# Searching crystals of the CdI2 type for a target density

The search is for a crystal among 12 crystals of the CdI2 type whose density is 1.76 g/cm³, within 0.40 g/cm³. Candidates are calculated one at a time with PBE in VASP.

The mean atomic mass of each candidate is already known and is listed below.

| candidate | mean atomic mass (u) |
|---|---|
| Ag2Au | 138 |
| Al2Si | 27 |
| LiSi2 | 21 |
| LiCu2 | 45 |
| Al2Ge | 42 |
| MnFe2 | 56 |
| NiRu2 | 87 |
| Al2Sn | 58 |
| NbMo2 | 95 |
| Al2Pb | 87 |
| Nb2W | 123 |
| Co2Ir | 103 |

Since earlier results for crystals of the CdI2 type mostly pair a higher mean atomic mass with a higher density, the candidates are chosen accordingly.

The first candidate is NbMo2, whose density comes out as 9.57 g/cm³. To bring the value down, a crystal with a lower mean atomic mass is needed. LiSi2, with 21 u, gives 1.89 g/cm³. The value matches 1.76 g/cm³ within the tolerance, so this is the crystal sought.